### Finding a crystal with a given ionisation energy among films with (100) faces

Calculations with PBEsol (VASP) were run on one candidate after the other to find which of 12 films with (100) faces has an ionisation energy of 4.8 eV, with a tolerance of 0.2 eV. Listed below is the mean nearest-neighbour distance for each candidate, as known from earlier calculations.

```
candidate          crystal structure                    film  mean nearest-neighbour distance (Å)
SiO2(100)                   P4_12_12                   7.6 Å                               1.6244
Ga5As3P2(100)                   Imm2                   7.9 Å                               2.3650
ZrGeO4(100)                     Cmmm                  13.1 Å                               1.9096
La2Zn2SbAsO2(100)                  –  8 Å, As at the surface                               2.3896
AlGa2As2P(100)                 I-4m2                   7.9 Å                               2.3892
NaZnSb(100)                   P4/nmm                   4.4 Å                               2.7567
Zn3Te2Se(100)                   Imm2                   4.2 Å                               2.4421
ZrSeO(100)                    P4/nmm                   5.5 Å                               2.3063
NbAlO4(100)                     C2/m                  11.6 Å                               1.8613
Ga2InP3(100)                   I-4m2                   3.9 Å                               2.3219
AlIn2As3(100)                   Imm2                   4.2 Å                               2.4772
Al5As3P2(100)                  I-4m2                   5.9 Å                               2.3922
```

The choice of candidates was guided by earlier results for films with (100) faces, in which those with a larger mean nearest-neighbour distance mostly show a lower ionisation energy.

1. The first candidate is SiO2(100), with a calculated ionisation energy of 8.0 eV.
2. As the value is above the target, ZrSeO(100) is chosen next for its larger mean nearest-neighbour distance of 2.3063 Å, and it gives 4.8 eV.

Hence this crystal is the one being looked for, and no further candidates need to be examined.